Calculations with PBE+D3+SOC in SIESTA 5.4.2 serve to find the strain along [0001] under uniaxial stress that brings the minimum direct gap of MgGeN2 (R-3m) to 2.576 eV, to within 0.009 eV. Geometries come from a separate, earlier relaxation with PBE. Calculations are available only at -1.6, -0.8, 0, +0.8 and +1.6 %, so the answer must be chosen from these settings.

A first calculation at −1.6 % yields 2.709 eV. The value from the first run, made at a limiting setting, exceeds the target. The search therefore continues on the only side left, where 0 % gives 2.621 eV. From a linear estimate based on the last two runs, the target should lie near +0.82 %. The run at +0.8 %, the nearest available setting, gives 2.574 eV. This meets the target of 2.576 eV within the tolerance, and no further runs are needed.